The aim is to find the share of Ni replaced by Pd that brings the density of states near the Fermi level of In2Ni4CuAg (Pm) to 0.48 states/eV per atom within 0.01 states/eV per atom. We calculate this with PBEsol in the unnamed code. We compute this quantity only at 0, 37.5, 62.5, 75 and 100 %.

The search begins at 100 %, which yields 0.33 states/eV per atom. Because the first run sits at an extreme setting and its value falls short of the target, every remaining candidate lies on one side. The next run uses 75 % and yields 0.44 states/eV per atom.

A linear estimate from the last two runs puts the target near 66 %, so we run at 62.5 %, the closest available setting, and obtain 0.48 states/eV per atom. This meets the target: 62.5 % gives 0.48 states/eV per atom.